HfTiAs2Br2 (single layer): biaxial strain in its plane required for a given minimum direct gap

The biaxial strain in its plane at which the minimum direct gap of HfTiAs2Br2 (single layer) equals 1.34 eV, to within 0.01 eV, is found by calculations in PySCF 2.15.1 with LDA. Before these calculations, the structures were relaxed with PBE. Runs can be carried out at 0, +1, +2 and +4 % and at no other setting.

Starting at 0 % gives 1.28 eV. The first run used a setting at one end of the range, and its value was too low. Only settings on one side remain, so the next run uses +2 %. It gives 1.39 eV. From the last two runs, a straight line puts the target near +1.1 %. Taking the closest setting, +1 %, gives 1.34 eV. The deviation from the target 1.34 eV is within the tolerance. The search ends here.